### Searching crystals of space group C222 for a target band gap

Here I try to find, out of 8 crystals of space group C222, one whose band gap is 6.080 eV within 0.200 eV. Each candidate is calculated separately with HSE06@PBE in GPAW. All structures come from an earlier relaxation with LDA.

I already have the mean atomic mass for every candidate, as listed here.

| candidate | mean atomic mass (u) |
|---|---|
| Zr3HfO8 | 48.3 |
| Si2GeO6 | 25.0 |
| HfSi2O6 | 36.7 |
| WMo2Sn6 | 120.9 |
| Ge2SnO6 | 40.0 |
| Zn5CdTe6 | 100.4 |
| SnC2O6 | 26.5 |
| Si2SnO6 | 30.1 |

I chose candidates with this in mind: among crystals of space group C222, earlier results show that the band gap is mostly smaller where the mean atomic mass is higher.

My first calculation is for HfSi2O6 and gives 6.752 eV. Since the value is above the target, I choose Zr3HfO8, whose mean atomic mass is higher at 48.3 u. Its result is 6.013 eV. Zr3HfO8 gives 6.013 eV and so meets the target of 6.080 eV, after two runs in all.